## A chosen mean nearest-neighbour distance for Ni6Si2B (P-62m), reached by varying the shear strain between [1-100] and [11-20]

The question is at what shear strain between [1-100] and [11-20] the mean nearest-neighbour distance of Ni6Si2B (P-62m) equals 2.2350 Å, give or take 0.0005 Å. Each run is a PBE calculation in VASP 6.6.1. Calculations can be done at 0, +0.75, +1.5 and +2.25 % and at no other setting.

We start at +2.25 % and get 2.2254 Å. Too low on the first run, at the edge of the range. Only one direction is left to search. With +0.75 %, the result is 2.2339 Å. That step went the right way but not far enough, so the next run is further on, at 0 %. It gives 2.2366 Å. Between 0 % and +0.75 % there are no other settings, and the target of 2.2350 Å lies between their results. Neither result is within the tolerance, so no setting fits. The best we have is +0.75 %, giving 2.2339 Å. A linear estimate places the target near +0.44 %.

Here are the runs from this text, listed in order.

\begin{tabular}{lr}
\hline
strain (\%) & mean nearest-neighbour distance (Å) \\
\hline
2.25 & 2.2254 \\
0.75 & 2.2339 \\
0 & 2.2366 \\
\hline
\end{tabular}